Of 11 crystals of two elements, I want the one whose mean nearest-neighbour distance is 2.863 Å, within 0.040 Å. Calculations with MACE-MPA-0 in MACE are done for one candidate at a time.

The candidates and their known mean atomic masses are:

| candidate | structure | mean atomic mass (u) |
|---|---|---|
| Ga2O3 | R3m | 37 |
| NiBi4 | P4/nbm | 179 |
| Hf3Pt | Pm-3n | 183 |
| PdIr | P-3m1 | 149 |
| CoAg | Pmmn | 83 |
| CaO2 | I4_1/amd | 24 |
| LiPt | CsCl type | 101 |
| NbAu | CsCl type | 145 |
| LuAg | CsCl type | 141 |
| Fe9Co7 | Pm-3m | 57 |
| TbAs | rock salt | 117 |

The choice is guided by earlier results for crystals of two elements. In these, crystals with a higher mean atomic mass mostly also have a larger mean nearest-neighbour distance. PdIr is calculated first and gives 2.725 Å. Since the value is too low, a higher mean atomic mass is needed. NiBi4 has 179 u and gives 2.877 Å. With this, the crystal that meets the target of 2.863 Å is found, and the search ends.